Adjusting the biaxial strain in the (100) plane to obtain a target density for MnFeNi2 (Pmmm)

Calculations with PBE in GPAW 26.7.0 were used to establish the biaxial strain in the (100) plane at which MnFeNi2 (Pmmm) attained a density of 7.99 g/cm³, with a tolerance of 0.02 g/cm³. The grid of settings comprised -2, -1, 0, +1 and +2 % only.

The search began at +2 %, where the value was 7.78 g/cm³. The value obtained so far was too low. Since stretching a crystal usually lowers its density, the next run used +1 %, which gave 7.88 g/cm³.

A linear estimate from the last two runs placed the target near -0.1 %, so the next run was made at 0 %, the closest available setting. It gave 7.98 g/cm³. This was within the tolerance, and the search ended.